**Search among crystals of the Cu3Au type for a given lattice parameter a**

Among 8 crystals of the Cu3Au type, one with a lattice parameter a of 4.993 Å within 0.030 Å is sought. PBE+D3(BJ) calculations in CP2K 2026.2, one candidate at a time.

Mean atomic mass, already known, for each candidate:

| candidate | mean atomic mass (u) |
|---|---|
| SrGa3 | 74.2 |
| NaPb3 | 161.1 |
| LaPb3 | 190.1 |
| Ag3Au | 130.1 |
| SrSn3 | 110.9 |
| CaPb3 | 165.4 |
| InAg3 | 109.6 |
| SrPb3 | 177.3 |

In earlier results for crystals of the Cu3Au type, mean atomic masses and lattice parameters a mostly rise together: a higher mean atomic mass usually means a larger lattice parameter a. This guides the choice.

Starting with InAg3: lattice parameter a 4.161 Å.

Below the target, so a higher mean atomic mass is tried next. SrPb3, at 177.3 u, gives 5.011 Å.

This crystal is the one looked for, and the search ends here.